The target is a transverse strain of -1.121 % for PtSn2 (fluorite), to within 0.100 %. Runs with MACE-MPA-0 in MACE at different values of the strain along [111] under uniaxial stress are used to locate it. The calculations are restricted to the following settings: -3, -1.5, +1.5 and +3 %.

We begin at -1.5 %, which yields 0.612 %. Because a crystal that is stretched in one direction usually shrinks across it, a result that is too high tells us which side of the range to try next. We therefore choose +1.5 % and obtain -0.592 %. Based on a linear estimate through the last two runs, the target should lie at about +2.8 %. At +3 %, the nearest available setting, the result is -1.167 %. Since this matches the target of -1.121 % within the tolerance, no further runs are needed.